## Matching a desired volume per atom across crystals of space group P-3m1

The aim was to identify, among 12 crystals of space group P-3m1, a crystal whose volume per atom is 10.6 Å³ to within 0.6 Å³, with each candidate calculated in turn by WC in SIESTA.

The previously known mean atomic masses of the candidates are collected in the following table.

| candidate | mean atomic mass (u) |
|---|---|
| ZrMoN2 | 54 |
| Ti2MoN3 | 39 |
| CuPtSb2 | 126 |
| KBa2Ta3O9 | 67 |
| KTiS2 | 38 |
| InCuSn2 | 104 |
| InAgSn2 | 115 |
| HgPb2Te3 | 166 |
| Li2CuCl3 | 31 |
| Hf2MoN3 | 82 |
| InAuSn2 | 137 |
| La2O3 | 65 |

The choice among the candidates is guided by earlier results for crystals of space group P-3m1, in which a higher mean atomic mass mostly came with a larger volume per atom.

For the first candidate, KBa2Ta3O9, the calculation gives 13.3 Å³. With the result above the target, we turned to ZrMoN2, whose mean atomic mass of 54 u is lower, and found 11.0 Å³. With this result, the search has found the crystal it was looking for, after two runs.